Selecting a crystal by effective hole mass from among crystals of three elements

This workflow searches 11 crystals of three elements for an effective hole mass of 0.27 mₑ, accepting results within 0.06 mₑ. Each candidate is calculated in turn with PBE in PySCF 2.15.1. Structural relaxation was carried out separately, using r2SCAN, before the properties were calculated.

The candidates and their minimum direct gap, as found in earlier calculations, are as follows.

```
candidate         structure  minimum direct gap (eV)
HfSi7C8                  Pm                    1.849
AlGa2P3                P3m1                    1.794
CsCaBr3    cubic perovskite                    4.771
Al3As2P                P3m1                    2.197
AlGa2Sb3               P3m1                    0.306
CsLi3S2               P-3m1                    2.896
CsGeBr3    cubic perovskite                    0.654
AlGa2As3               P3m1                    0.779
CsSnBr3    cubic perovskite                    0.597
Si7SnC8                  Pm                    1.725
CsPbBr3                Pnma                    3.012
```

Earlier results for crystals of three elements show that those with a larger minimum direct gap mostly have a larger effective hole mass, and this guides the choice of the next candidate. First, CsGeBr3 is calculated, giving 0.07 mₑ. The last result is short of the target, so the search moves to AlGa2As3, which has a larger minimum direct gap (0.779 eV). It returns 0.12 mₑ. As the value falls short of the target, a crystal with a larger minimum direct gap is chosen next. This is AlGa2P3, at 1.794 eV, and the result is 0.26 mₑ. With this result inside the tolerance, the crystal sought has been found.